Here we have 14 crystals that contain lanthanum, and we want the one whose formation energy is -0.420 eV/atom, give or take 0.100 eV/atom. The formation energy of each candidate gets calculated with PBE in VASP, one after the other. Each candidate comes with a known mean atomic mass:

```
candidate     structure  mean atomic mass (u)
La2HfCo16           R3m                    74
La2CoO4          I4/mmm                    57
Na2LaLuS4          C2/m                    61
LaCeCu2Sn2        P-3m1                   107
LaYScAlO6            R3                    40
LaPd2P2          I4/mmm                    83
La3Zn12Ni2Cu      P-62m                    77
LaFe2Ir2As12       C2/m                    90
LaCo9Ge4         I4/mcm                    69
La3CrSiGe          Pnma                    95
KLaTaInO6          P4mm                    57
La5AlO9            P3m1                    58
LaScBi2O6            R3                    70
LaY3Ni2Si6       P6/mmm                    58
```

Going by earlier results for crystals that contain lanthanum, those whose mean atomic mass is higher mostly have a formation energy that is higher. That steers the next pick.

Our first calculation is for La5AlO9, which comes to -3.156 eV/atom. The result lies below the target. The next candidate therefore has a higher mean atomic mass, namely La3CrSiGe at 95 u, and gives -0.445 eV/atom. That matches -0.420 eV/atom, so the search ends here after two runs.